Finding the biaxial strain in the (001) plane that gives ZrHfO4 (Pmmn) the wanted band gap

At what biaxial strain in the (001) plane does ZrHfO4 (Pmmn) reach a band gap of 4.181 eV, within 0.020 eV? To find out, I run calculations with PBEsol in VASP 6.6.1. For reference, the settings that can be run are -2, -1, 0, +1 and +2 %. Values in between cannot be computed directly.

The run at -1 % comes out at 4.227 eV. Too high so far. Since a single run gives no direction, a second one follows at +1 %, with 3.963 eV.

Between -1 % and +1 % the value passes the target, so 0 % is next. It gives 4.173 eV. This lies within the tolerance of the target, so the search ends here. To reach exactly 4.181 eV, the interpolation between runs suggests about -0.15 %.